The pressure of In (Pm-3m) as a function of volume per atom

For In (Pm-3m), we need the volume per atom at which its pressure comes to 2.8 GPa within 0.8 GPa. We find it with RPBE runs in the unnamed code. We can run at 23.232, 27.308, 28.549, 32.273 and 33.514 Å³ only.

At 33.514 Å³, the first result is −1.5 GPa.

It is known that a smaller volume means a higher pressure. As the current value is too low, the search moves to 32.273 Å³ and obtains −0.8 GPa.

Next, a linear estimate: about 25.9 Å³. The nearest available setting is 27.308 Å³, and it gives 4.8 GPa.

The linear estimate from the last two runs is about 29.1 Å³. At 28.549 Å³, the nearest setting available, the result is 2.9 GPa.

That is close enough to the target of 2.8 GPa, and the search stops here.